Calculations with VASP 6.6.1, using r2SCAN, are employed to determine the share of Mo replaced by W at which the lattice parameter a of MoSn2 (P6_222) equals 5.202 Å to within 0.001 Å. Calculations are, however, available only at 0, 33.3, 66.7 and 100 %, so the answer must be drawn from these settings alone.

The calculation at 66.7 % returns 5.207 Å.

The result lies above the target, but one run cannot indicate the direction to move. A second run at 100 % gives 5.202 Å. This agrees with the target of 5.202 Å to within the tolerance, and the search ends after two runs.